## Screening crystals of four elements by density

The goal is a density of 12.7 g/cm³, within 0.3 g/cm³. There are 10 crystals of four elements to choose from, and each is calculated with HISS in the unnamed code only when needed. Each candidate's mean atomic mass is given below. It does not need to be calculated:

```
candidate,structure,mean atomic mass (u)
ZnGeSbP,I2_12_12_1,72.7
Li3CoNi5Ge3,Imm2,49.3
Hf3TaSiGe,Aem2,136.2
Cu2ZnSnSe4,I-4,78.4
ZnGaCuSe3,Cm,72.6
ZrTiSi3Ge,C2,49.3
Ti4Ni3PtGe4,P-43m,71.1
MnCd2Re5Ge4,Cmmm,125.1
Ti2SiGeO8,I-4m2,27.0
FeCoRuGe,F-43m,72.1
```

Among crystals of four elements, earlier results show that a higher mean atomic mass mostly goes with a higher density. We use this to choose the next candidate. Starting with ZnGaCuSe3, the result is 5.4 g/cm³. Since the result is too low, we pick a crystal with a higher mean atomic mass, namely Hf3TaSiGe (136.2 u), and get 12.5 g/cm³. Since the result lies within the tolerance, the search is over and this crystal is the one sought.